Finding the biaxial strain in the (0001) plane that gives HfRhGe (P-62m) a target volume per atom

I look for the biaxial strain in the (0001) plane that gives HfRhGe (P-62m) a volume per atom of 15.854 Å³, within 0.030 Å³. Method: PBEsol, run in GPAW 26.7.0. My choice is limited to -2, -1, 0, +1 and +2 %.

At -1 % the result is 15.996 Å³.

I need to correct a value that is too high. Given that stretching a crystal usually gives it more volume, the setting to try is -2 %. It yields 15.846 Å³.

This is close enough to 15.854 Å³. The search ends after two runs.

If interpolated between runs, 15.854 Å³ falls at about -1.95 %.